**Picking out one of the crystals of space group C2/m by its band gap**

Let's find which of 11 crystals of space group C2/m reaches a band gap of 1.261 eV, within 0.200 eV. The band gap of each candidate comes from PBE+D4 in CP2K, one at a time. So before starting, here is the volume per atom of each candidate, as found in earlier calculations.

\begin{tabular}{lr}
\hline
candidate & volume per atom (Å³) \\
\hline
Sb2Te3 & 31.798 \\
Sb2S3 & 23.781 \\
As2Te2Se & 26.045 \\
K4LiInF8 & 17.091 \\
InCuTe2 & 24.519 \\
AgPH2O2 & 13.348 \\
CuPH2O2 & 11.549 \\
Sb2Se3 & 26.490 \\
K4LiAlF8 & 15.033 \\
K4LiGaF8 & 15.604 \\
NaAg4Cl5 & 21.507 \\
\hline
\end{tabular}

The choice is guided by earlier results for crystals of space group C2/m, in which a larger volume per atom mostly came with a smaller band gap.

So we try K4LiGaF8 first, and the band gap is 4.670 eV. The value is above the target, so we move to As2Te2Se, with its larger volume per atom of 26.045 Å³. It gives 0.000 eV. A linear estimate from the last two results points to a volume per atom of roughly 23.226 Å³. So we take Sb2S3, whose volume per atom is 23.781 Å³, and get 0.516 eV. A straight line through the last two results puts the target at a volume per atom of about 20.512 Å³. Of the crystals left, NaAg4Cl5 comes nearest with 21.507 Å³, and it gives 1.250 eV. This result falls within the tolerance, which makes this crystal the one being looked for.